Which of 9 crystals that contain hafnium has a band gap of 2.69 eV, within 0.10 eV? The band gap is calculated with WC in FLEUR, one candidate at a time. Geometries come from an earlier relaxation with PBEsol. The mean atomic mass of each candidate is already known:

<table>
<tr><th>candidate</th><th>structure</th><th>mean atomic mass (u)</th></tr>
<tr><td>CaHf2SnO6</td><td>P4/mmm</td><td>61</td></tr>
<tr><td>CaHfO3</td><td>cubic perovskite</td><td>53</td></tr>
<tr><td>HfNi2</td><td>cubic Laves</td><td>99</td></tr>
<tr><td>Sr2HfTiO6</td><td>I4/m</td><td>50</td></tr>
<tr><td>HfCd</td><td>P4/nmm</td><td>145</td></tr>
<tr><td>HfSi2GeO8</td><td>Imm2</td><td>36</td></tr>
<tr><td>Hf2SnPbO6</td><td>P4/mmm</td><td>78</td></tr>
<tr><td>SrHfO3</td><td>R-3c</td><td>63</td></tr>
<tr><td>HfCu2P2</td><td>P-3m1</td><td>74</td></tr>
</table>

Among crystals that contain hafnium, a higher mean atomic mass has mostly gone with a smaller band gap in earlier results, and the search uses this. First run: HfCu2P2, giving 0.00 eV. Below the target. Next is HfSi2GeO8, whose mean atomic mass is lower at 36 u, with a result of 2.77 eV. This crystal matches the target value 2.69 eV, so the search stops after two runs.